### Locating the wanted maximum zone-centre phonon frequency without LO shift among crystals of the CsCl type

Among 9 crystals of the CsCl type, the workflow seeks one with a maximum zone-centre phonon frequency without LO shift within 6 cm⁻¹ of 99 cm⁻¹, calculating the maximum zone-centre phonon frequency without LO shift with r2SCAN in the unnamed code for one candidate at a time. Earlier calculations give the bulk modulus of each candidate:

```
candidate  bulk modulus (GPa)
MgAu                    92.12
CdAg                    88.00
LaCd                    45.97
MnAu                   121.87
LaZn                    48.77
RuSi                   282.93
GaCo                   202.71
ScAl                    81.65
LuHg                    81.01
```

In earlier results on crystals of the CsCl type, bulk moduli and maximum zone-centre phonon frequencies without LO shift mostly rise together, a higher bulk modulus going with a higher maximum zone-centre phonon frequency without LO shift. The search relies on this.

First, MnAu is calculated. Its maximum zone-centre phonon frequency without LO shift is 163 cm⁻¹.

To lower the result, LaZn is tried, with a lower bulk modulus of 48.77 GPa. It gives 117 cm⁻¹.

The result lies above the target, so the search moves to a lower bulk modulus. LaCd, at 45.97 GPa, gives 98 cm⁻¹.

This is the crystal being looked for. The search ends after three runs.